# Which strain along [0001] under uniaxial stress gives GaIn2AsN2 (P3m1) the mean nearest-neighbour distance I want

At which strain along [0001] under uniaxial stress does the mean nearest-neighbour distance of GaIn2AsN2 (P3m1) reach 2.1932 Å, within 0.0009 Å? I answered this with PBE calculations in VASP. Runs are possible at -2, -1, 0, +1 and +2 % and at no other settings.

The first run, at 0 %, gives 2.2028 Å. The result so far is too high. Since stretching a crystal usually moves its atoms apart, I moved to -1 %, which gives 2.1980 Å.

From a linear estimate over the last two runs, the target should be near -2.0 %. The nearest setting I can use is -2 %: 2.1933 Å. That is close enough to 2.1932 Å, so I ended the search here.